This section describes a search among 11 crystals that contain platinum for a density of 13.5 g/cm³ (tolerance 0.3 g/cm³). Candidates were calculated sequentially with PBE in VASP 6.6.1.

For all candidates, the mean atomic mass is available beforehand, as listed below.

| candidate | structure | mean atomic mass (u) |
|---|---|---|
| PtMo2 | P6_3/mmc | 129.0 |
| BePtC3 | cubic perovskite | 48.0 |
| Pt2As | I4/mmm | 155.0 |
| PtAs | P4/mmm | 135.0 |
| AlPt2 | fluorite | 139.0 |
| PtGe3 | Cu3Au type | 103.2 |
| PdPt2Se6 | P-31m | 107.8 |
| YSc2Pt2 | I4/mmm | 113.8 |
| PtC2 | Pnnm | 73.0 |
| MgTl2PtC6N6 | Fm-3m | 49.0 |
| PtSe2 | I4/mcm | 117.7 |

Among crystals that contain platinum, a higher mean atomic mass has in earlier results mostly gone with a higher density. The selection of candidates was guided accordingly. The calculation for BePtC3, the first candidate, gives 6.3 g/cm³. The result is under the target, so we moved to PtSe2, a crystal with a higher mean atomic mass (117.7 u). Its value is 10.0 g/cm³. Since the result is too low, a candidate with a higher mean atomic mass was selected, namely Pt2As (155.0 u), which gives 15.9 g/cm³. The last two results, connected by a straight line, point to a mean atomic mass of around 139.8 u. Of those remaining, AlPt2 lies nearest at 139.0 u and yields 14.1 g/cm³. A linear estimate from the two most recent results places the target near a mean atomic mass of 133.7 u. The nearest remaining candidate is PtAs, with 135.0 u, which yields 13.4 g/cm³. Its value matches the target of 13.5 g/cm³ within the tolerance, so this is the crystal being looked for.